The question is at what pressure the volume per atom of GeC (P3m1) equals 10.975 Å³, give or take 0.050 Å³. Each run is a PBEsol calculation in GPAW. Only a fixed set of settings can be run here: 0, 5, 10 and 20 GPa.

Run one is at 0 GPa and yields 11.992 Å³. We are too high at the moment. Since pressure lowers the volume per atom, 5 GPa is the sensible next step. It comes out at 11.699 Å³.

The last two runs, joined by a straight line, point to about 17.4 GPa. So the next run is at 20 GPa, the nearest setting available, and it gives 10.998 Å³. This meets the target, and we stop.